We seek the thickness of a film with (10-10) faces that brings the minimum direct gap of MgTe (wurtzite) to 2.399 eV, within 0.010 eV, using PBE calculations in ABINIT 10.8.3. Given: calculations can be carried out at 4, 8, 12 and 16 Å and at no intermediate or further setting.

The first run is at 8 Å and gives 2.492 eV.

The result exceeds the target. To find the direction, a second run is made at 12 Å, giving 2.428 eV.

Right direction, too short. Next run at 16 Å: 2.395 eV.

This is close enough to the target, and the search ends here after three runs.